Finding the pressure that gives Co3PtSi2Ge2 (Pm) the wanted lattice parameter a

I want to find the pressure at which Co3PtSi2Ge2 (Pm) has a lattice parameter a of 5.314 Å, to within 0.003 Å. The runs use rev-vdW-DF2 in CP2K 2026.2. For reference, the settings that can be run are 0, 3, 6 and 12 GPa. Values in between cannot be computed directly.

First run: at 0 GPa, the value is 5.332 Å. So far the result is too high. It is known that pressure usually shortens the lattice parameters. That points to 6 GPa as the next setting, and it gives 5.297 Å. Linearly, the last two runs point to about 3.1 GPa. The run at 3 GPa, as close as the settings allow, gives 5.314 Å. This lies within the tolerance of the target, so the search ends here.